Minimum direct gap across crystals that contain indium: search for a target value

This search looks through 8 crystals that contain indium for a minimum direct gap of 2.156 eV, within 0.070 eV. I ran sX-LDA calculations in VASP for one candidate after another. The crystal structures were relaxed beforehand with HSE06.

The candidates and their known mean atomic mass are as follows.

```
candidate           mean atomic mass (u)
ScInAu2S4 (P222_1)                  85.2
Sc2In2P3F3 (C2)                     46.9
ScInCu2S4 (P222_1)                  51.9
Li2ScInS4 (P222_1)                  37.7
In2S3 (R-3c)                        65.2
In2CdSiO6 (R-3)                     46.6
Ga2In3P5 (I-4m2)                    63.9
ScInAg2S4 (P222_1)                  63.0
```

For crystals that contain indium, earlier results show that a higher mean atomic mass mostly goes with a smaller minimum direct gap, and I choose the next candidate on that basis.

I began with In2S3, whose minimum direct gap I calculated as 1.252 eV. The result is below the target. Next came In2CdSiO6, with a lower mean atomic mass of 46.6 u, which gave 2.910 eV. From a straight line through the last two results, the target lies at a mean atomic mass of about 55.1 u. The run for ScInCu2S4, the nearest remaining candidate at 51.9 u, gave 2.191 eV. For ScInCu2S4 I obtained 2.191 eV, which meets the target. In total I needed three runs.